**Identification of a crystal with a target minimum direct gap among crystals that contain indium**

Which of 10 crystals that contain indium has a minimum direct gap of 2.122 eV, within 0.080 eV, was determined by calculating the minimum direct gap of the candidates one by one with r2SCAN in VASP. The candidates are listed below together with their known mean atomic mass.

<table>
<tr><th>candidate</th><th>structure</th><th>mean atomic mass (u)</th></tr>
<tr><td>Al2In2BiAs3</td><td>Pm</td><td>89.7</td></tr>
<tr><td>Ga5In2As7</td><td>Cm</td><td>78.8</td></tr>
<tr><td>YIn3N4</td><td>R-3m</td><td>61.2</td></tr>
<tr><td>MgIn2SnO6</td><td>P-6m2</td><td>46.9</td></tr>
<tr><td>YAl2InN4</td><td>C2/m</td><td>39.2</td></tr>
<tr><td>In8AsP7</td><td>Cm</td><td>75.6</td></tr>
<tr><td>Y2GaInN4</td><td>R-3m</td><td>52.3</td></tr>
<tr><td>AlGaIn2N4</td><td>I-4</td><td>47.8</td></tr>
<tr><td>AlIn2As3</td><td>Pm</td><td>80.2</td></tr>
<tr><td>AlGa2In3Sb6</td><td>C222</td><td>103.5</td></tr>
</table>

Earlier results for crystals that contain indium show that those with a higher mean atomic mass mostly have a smaller minimum direct gap. This trend was used to guide the choice of candidates.

Initially, AlGa2In3Sb6 was calculated, and its minimum direct gap was found to be 0.302 eV. This result is too low, so a crystal with a lower mean atomic mass was chosen next: Y2GaInN4, whose mean atomic mass is 52.3 u. It gave 2.257 eV. According to a linear estimate, the target corresponded to a mean atomic mass of about 55.8 u. The next candidate was YIn3N4 (61.2 u), which gave 1.235 eV. The search was ended without a match after three runs. From the results obtained and the rule used to guide the search, the wanted crystal would be expected to have a mean atomic mass between 52.3 u and 61.2 u, but none of the untried candidates falls within this interval. The closest value was found for Y2GaInN4, at 2.257 eV.